## Which of the crystals of three elements has the transverse speed of sound I need

Goal: find which of 12 crystals of three elements comes to a transverse speed of sound of 2.658 km/s, within 0.100 km/s. I ran PBEsol in Quantum ESPRESSO, one candidate after another. This table gives the mean atomic mass of each candidate, known before the search.

\begin{tabular}{lr}
\hline
candidate & mean atomic mass (u) \\
\hline
GaIn2N3 (P-3m1) & 57 \\
Y3TiN4 (Pm-3m) & 46 \\
Al3As2N (I-4m2) & 41 \\
CaPbSe2 (P4/mmm) & 101 \\
HfPtSi (half-Heusler) & 134 \\
GaBP2 (R3m) & 36 \\
CsSnI3 (cubic perovskite) & 126 \\
Ga3Sb2P (Imm2) & 81 \\
Al3BN4 (P-43m) & 18 \\
KHF2 (I4/mcm) & 20 \\
ScAl5N6 (P-4m2) & 22 \\
CaCo2Ge2 (I4/mmm) & 61 \\
\hline
\end{tabular}

I chose the next candidate using a trend from earlier results for crystals of three elements: where the mean atomic mass is higher, the transverse speed of sound is mostly lower.

1. The first candidate is GaBP2, and its transverse speed of sound comes out as 4.612 km/s.
2. Above the target, so I went to a higher mean atomic mass. Ga3Sb2P (81 u) gives 2.639 km/s.

That matches the target of 2.658 km/s within the tolerance, so this crystal is the one, found after two runs.